Target: a mean nearest-neighbour distance of 2.520 Å ± 0.001 Å for TiSnTeS3 (P3m1), by adjusting the biaxial strain in the (0001) plane. Calculations: LDA, CP2K. The calculations can be run at -0.5, 0, +0.5 and +1 % and at no other settings.

The search begins at 0 %, with a result of 2.524 Å.

So far the result is too high. It is known that stretching a crystal usually moves its atoms apart, so -0.5 % is the next setting to try. It gives 2.520 Å.

This matches the target of 2.520 Å within tolerance. The search stops after two runs.